### Searching crystals that contain indium for a crystal with the volume per atom I need

The search covers 13 crystals that contain indium, looking for a volume per atom of 22.61 Å³ within 0.60 Å³, and each candidate is calculated individually with PBEsol in GPAW 26.7.0.

Below are the candidates together with their mean atomic mass, which is known already.

| candidate | mean atomic mass (u) |
|---|---|
| InCuW2O8 (P2) | 56 |
| YInN2 (I4_1/amd) | 58 |
| SrIn3 (Cu3Au type) | 108 |
| In2Cd3GeO8 (Cm) | 55 |
| Al11In (Amm2) | 34 |
| AlGaInSb3 (Pmm2) | 96 |
| Ga2InAsP2 (Imm2) | 65 |
| Ga5InAs6 (P31m) | 76 |
| Al3InAs2P2 (Pmm2) | 51 |
| Ga2InAs3 (C222_1) | 80 |
| Mg2InAgSe4 (I-42m) | 73 |
| GaInTe2 (I222) | 110 |
| In2Cu3Ge (Amm2) | 82 |

Earlier results for crystals that contain indium show that those with a higher mean atomic mass mostly have a larger volume per atom, which helps guide the choice of the next candidate.

For the first candidate, GaInTe2, the calculated volume per atom is 28.20 Å³. As the result lies above the target, the search continues with AlGaInSb3, where the mean atomic mass is lower at 96 u, and obtains 30.55 Å³. The result for AlGaInSb3 moved away from the target, against the rule of thumb, so the mean atomic mass is evidently not all that matters. The search continues regardless. Being too high, this calls for a candidate with a mean atomic mass that is lower. Ga2InAsP2, at 65 u, gives 22.91 Å³. That matches the target of 22.61 Å³, and the search ends after three runs.